**Adjustment of pressure to reach a set density for Au4NF (P-43m)**

The question was at which pressure the density of Au4NF (P-43m) would be 12.494 g/cm³, with a tolerance of 0.060 g/cm³. It was answered by runs with PW91 in SIESTA. Calculations could be carried out only at 0, 2.5, 5 and 10 GPa.

Starting at 0 GPa, the calculation returned 11.792 g/cm³. The value so far was too low. Since pressure raises the density, the next run used 5 GPa, which gave 12.458 g/cm³. This met the tolerance, and the search stopped after two runs.